# Finding a target band gap among crystals that contain aluminium

The task is to find, among 12 crystals that contain aluminium, a crystal with a band gap of 0.41 eV, give or take 0.07 eV. Calculations with SCAN, carried out in GPAW, are made for one candidate after another. It should be kept in mind that the geometries come from a prior relaxation with PBE.

For each candidate, the mean atomic mass is known in advance, as shown in the following table.

| candidate | structure | mean atomic mass (u) |
|---|---|---|
| Sc2AlGaO6 | R3 | 28 |
| ZnAl3FeNi3 | P4mm | 47 |
| AlGaIn3Sb5 | Cm | 105 |
| Al2Ga3AsP4 | Imm2 | 46 |
| Al2GaInSb4 | Pm | 91 |
| AlAgTe2 | I-42d | 98 |
| GaAlAs2 | P-4m2 | 62 |
| Al3As2P | Cm | 44 |
| Al2GaSb2As | P3m1 | 74 |
| Al2AsP | R3m | 40 |
| Al4SbAs2P | P-42m | 51 |
| Al2GaInSe6 | R3 | 71 |

Since earlier results for crystals that contain aluminium show that a higher mean atomic mass mostly goes with a smaller band gap, the mean atomic mass of each candidate serves as a guide in choosing which one to try.

We start with Al2GaInSb4, for which the calculation gives 0.16 eV.

That result is too low, so a crystal with a lower mean atomic mass comes next: Al2GaSb2As, whose mean atomic mass is 74 u. It gives 0.41 eV.

Because this result meets the target of 0.41 eV within the tolerance, this crystal is the one the search was after.